## Candidates for a target surface energy among films with (010) faces that contain arsenic

Objective: identify which of 16 films with (010) faces that contain arsenic has a surface energy of 0.42 J/m², within 0.04 J/m². The surface energy is calculated with PBEsol in VASP 6.6.1, one candidate at a time. Candidate mean nearest-neighbour distances from earlier calculations are tabulated below.

| candidate | crystal structure | film | mean nearest-neighbour distance (Å) |
|---|---|---|---|
| In6Sb2AsP3(010) | Cm | 6.5 Å | 2.59 |
| Al2In2AsN3(010) | Cm | 8.8 Å | 2.00 |
| Al4SbAs3(010) | Cm | 10.3 Å | 2.47 |
| In3Sb2As(010) | Imm2 | 13.5 Å | 2.70 |
| Al2In3As4N(010) | R3m | 4.0 Å | 2.34 |
| Al2Ga3Sb3As2(010) | Cm | 8.4 Å | 2.51 |
| AlGa3InAs5(010) | Imm2 | 6.1 Å | 2.48 |
| Al5SbAs2P2(010) | Imm2 | 6.0 Å | 2.42 |
| CoAs2(010) | P2_1/c | 8.7 Å | 2.27 |
| Ga3SbAsP(010) | Cm | 6.1 Å | 2.41 |
| Al5InAs3P3(010) | Cm | 12.0 Å | 2.39 |
| RuAs2(010) | Pnnm | 12.3 Å | 2.40 |
| Al6Sb3As2P(010) | Cm | 6.2 Å | 2.48 |
| Al3As2P(010) | Cc | 17.9 Å | 2.39 |
| Ga3AsPN(010) | Cm | 5.5 Å | 2.08 |
| Al2GaSb2As(010) | Imm2 | 6.4 Å | 2.55 |

For films with (010) faces that contain arsenic, earlier results show that those with a larger mean nearest-neighbour distance mostly have a lower surface energy. The next candidate is chosen on this basis.

1. Starting with RuAs2(010), the calculated surface energy is 1.58 J/m².
2. To bring the value down, a crystal with a larger mean nearest-neighbour distance is taken: In3Sb2As(010), at 2.70 Å. Its result is 0.44 J/m².

This crystal meets the target of 0.42 J/m² within tolerance. The search ends after two runs.